On the pressure required for a prescribed mean nearest-neighbour distance of AgHF2 (R-3m)

The question addressed here is at which pressure the mean nearest-neighbour distance of AgHF2 (R-3m) reaches 1.4464 Å, within 0.0020 Å. It is answered by PBEsol calculations in VASP 6.6.1. Only the settings 0, 4, 8 and 12 GPa are accessible to the calculations.

A first calculation at 12 GPa gives 1.4342 Å.

The current value is too low. It is known that pressure usually brings the atoms closer together. The search therefore moves to 8 GPa, which yields 1.4425 Å.

The change was in the right direction but insufficient, so the next run is made further on, at 4 GPa. It yields 1.4527 Å.

Between 4 GPa and 8 GPa, two neighbouring settings, the result passes through the target value of 1.4464 Å, yet neither setting gives a result within the tolerance. 8 GPa is the closer of the two, with 1.4425 Å. By linear interpolation, the target would be reached at about 6.5 GPa.